The task was to find the pressure at which the band gap of InAlN2 (P-4m2) reached 1.368 eV, within 0.008 eV. This was determined with PBEsol+D3 calculations in SIESTA 5.4.2. Runs were possible only at 0, 1.5, 3 and 6 GPa.

The first run, at 0 GPa, gave 1.277 eV. The initial setting was at one end of the range, and the result was too low. All remaining candidates lay on one side of it. The next run used 1.5 GPa and gave 1.321 eV.

By linear estimate from the two latest runs, the target lay near 3.1 GPa. The next run used 3 GPa and gave 1.364 eV. The tolerance was met, and the search ended here.

All runs from the steps above were collected in the table below, earliest first.

| pressure (GPa) | band gap (eV) |
|---|---|
| 0 | 1.277 |
| 1.5 | 1.321 |
| 3 | 1.364 |